# Matching a set lattice parameter c for SiSn3C2 (P3m1) by varying the pressure

This entry records a search for the pressure that brings the lattice parameter c of SiSn3C2 (P3m1) to 12.18 Å, with a tolerance of 0.03 Å. Each run uses rVV10 in the unnamed code. Calculations are available only at 0, 2, 4 and 8 GPa.

The initial calculation, at 0 GPa, returns 12.47 Å.

At this stage the result is too high. It is known that pressure usually shortens the lattice parameters, so the search moved to 4 GPa, which gave 12.04 Å.

On a linear estimate from the two latest runs, the target lies near 2.7 GPa. The nearest setting is 2 GPa, giving 12.20 Å.

As this is within the tolerance around the target, the search ends.

For reference, the runs are summarised here in the sequence in which they were made.

```
pressure (GPa),c (Å)
0,12.47
4,12.04
2,12.20
```